The question here is which of 12 crystals that contain indium has a volume per atom of 15.26 Å³, within 0.50 Å³. The volume per atom was calculated with PBEsol in the unnamed plane-wave code, for one candidate at a time.

The following table gives the known mean atomic mass of each candidate.

| candidate | mean atomic mass (u) |
|---|---|
| InAg3 (Cu3Au type) | 110 |
| GaIn3AsP3 (Cm) | 73 |
| InTlS2 (I4/mcm) | 96 |
| Li4ZnIn2Co (R3m) | 48 |
| MgIn (R-3m) | 70 |
| In7As6P (R3) | 92 |
| Al3Ga5InSb3As6 (P31m) | 76 |
| Ga3InP4 (P3m1) | 56 |
| In2TeS (Fmmm) | 97 |
| ScIn5N6 (P3m1) | 59 |
| Al3In2As3P2 (Imm2) | 60 |
| Ti2InAg (P4mm) | 80 |

In earlier results for crystals that contain indium, the mean atomic mass and the volume per atom mostly rise together, so that a higher mean atomic mass goes with a larger volume per atom. We use this to pick candidates.

A first calculation for InAg3 gives 17.72 Å³.

Too high a value calls for a lower mean atomic mass. The next candidate is In2TeS, at 97 u, and it gives 28.06 Å³.

Here the rule of thumb does not hold: In2TeS moves the result away from the target. Other factors besides the mean atomic mass evidently matter, and the search continues. Since the result is too high, we moved to a lower mean atomic mass and calculated Li4ZnIn2Co (48 u), obtaining 15.20 Å³.

This crystal therefore meets the requirement, and no further candidates need to be calculated.